Among 16 crystals that contain titanium, we look for one with an onset of strong absorption of 2.83 eV within 0.10 eV, calculating the onset of strong absorption with r2SCAN in VASP for one candidate at a time. Previous calculations already determine the band gap for every candidate, which the table summarises.

```
candidate         structure  band gap (eV)
CaTiO3     cubic perovskite            2.3
TiSnCl6               Fm-3m            1.7
Ti3Bi4O12            I4/mmm            2.0
TiGeO4                  I-4            4.6
TiNiO3                  R-3            2.1
TiSnBr6               Fm-3m            1.5
Ti2FeNiO6                R3            0.2
PbTiO3     cubic perovskite            1.9
SrCaTi2O6            P4/mmm            2.3
TiO2               I4_1/amd            2.5
SrTiO3     cubic perovskite            2.3
TiGeO3     cubic perovskite            2.4
TiSnF6                Fm-3m            2.7
TiSnO3                 P4mm            1.2
TiSe2                  Pbcn            0.2
Ti2SnPbO6              I4mm            1.4
```

The choice follows a trend from earlier results for crystals that contain titanium: where the band gap is larger, the onset of strong absorption is mostly higher as well.

For the first candidate, TiSe2, the calculation yields 0.81 eV. The value falls short of the target, so we move to TiGeO3, whose band gap of 2.4 eV is larger. It gives 3.18 eV. The last two results, joined by a straight line, point to a band gap of about 2.1 eV. Among the candidates left, TiNiO3 with 2.1 eV is nearest, and its result is 2.79 eV. The result matches the target within the tolerance, which identifies this crystal as the one sought.